**Biaxial strain in its plane needed for a given electron affinity in TiF3 (single layer)**

Calculations with r2SCAN, run in VASP, were used to find the biaxial strain in its plane that brings the electron affinity of TiF3 (single layer) to 4.64 eV, allowing a deviation of 0.01 eV. Calculations for this entry are available only at -2, -1, 0, +1 and +2 %.

At 0 %, the starting point, the calculation yields 4.74 eV.
This is too high, and since a single run does not show which way to go, a second one is made at +2 %, giving 4.86 eV.
By a linear estimate from the last two runs, the target should lie near -1.7 %. Using the closest available setting, -2 %, gives 4.64 eV.
This result lies within the tolerance, and the search ends.